**Target mean nearest-neighbour distance search in crystals that contain yttrium**

This search goes through 10 crystals that contain yttrium, calculating the mean nearest-neighbour distance of each in turn with r2SCAN in VASP, until one reaches 2.994 Å within 0.030 Å. Each candidate's mean atomic mass is known in advance and listed below.

| candidate | structure | mean atomic mass (u) |
|---|---|---|
| Y3ScO6 | Cmc2_1 | 41 |
| Y2Al3InN6 | C2/m | 38 |
| YSc4N5 | I4/m | 34 |
| Y2Sc2AlInSb6 | P2/m | 95 |
| CsRbNaYCl6 | F-43m | 54 |
| Y3NbO7 | Cmcm | 43 |
| LuYCl6 | Fm-3m | 60 |
| YAl2Cu3O6 | C2/m | 36 |
| Y3Al2In3N8 | Cm | 49 |
| Y3InN4 | R-3m | 55 |

The choice is guided by earlier results for crystals that contain yttrium: where the mean atomic mass is higher, the mean nearest-neighbour distance is mostly larger too.

The first candidate is Y3NbO7, and its mean nearest-neighbour distance comes out as 2.086 Å. Too low. Turning to a higher mean atomic mass, the next candidate is Y2Sc2AlInSb6 (95 u), which gives 2.982 Å. After two runs, Y2Sc2AlInSb6 gives 2.982 Å, which meets the target of 2.994 Å.